Sequential MACE-MPA-0 calculations in MACE 0.3.16 are used to identify, among 12 crystals of four elements, a crystal with a shear modulus of 115.38 GPa within 4.00 GPa.

Earlier calculations give the volume per atom of each candidate:

```
candidate            volume per atom (Å³)
Si2GeSnO8 (Cmm2)                    9.521
TiPt2SnS8 (C2/m)                   21.337
TiAlCuPt (F-43m)                   14.559
KNa2CuO2 (I4mm)                    17.612
MgZnRh4O8 (F-43m)                  11.585
KEuAl2Au2 (Cm)                     24.574
HfTiV2N4 (P2/m)                     9.646
ZnCd2HgSe4 (Pm)                    28.670
K2La2BiSb (Pmm2)                   36.391
ZnCd2HgTe4 (Pm)                    34.938
AlGa2InS6 (Cm)                     20.718
CoNi2PtMo4 (P4/mmm)                13.648
```

Candidates are ordered using a trend found earlier for crystals of four elements, in which a larger volume per atom mostly goes with a lower shear modulus. The first candidate, ZnCd2HgSe4, gives a shear modulus of 15.09 GPa. The value falls short of the target. Si2GeSnO8, whose volume per atom is smaller at 9.521 Å³, is calculated next. It gives 144.17 GPa. A straight line through the last two results places the target at a volume per atom of about 13.792 Å³. The closest remaining candidate is CoNi2PtMo4 (13.648 Å³), which gives 93.59 GPa. Assuming a straight line through the last two results, the target lies at a volume per atom of about 11.870 Å³. MgZnRh4O8 (11.585 Å³) is closest and yields 40.62 GPa. The rule of thumb fails for MgZnRh4O8, showing that volume per atom is an incomplete guide. Further candidates are evaluated. As the value was below the target, HfTiV2N4 was calculated next, having a smaller volume per atom, 9.646 Å³. It gave 113.80 GPa. The crystal therefore matches the target of 115.38 GPa within tolerance, after five runs.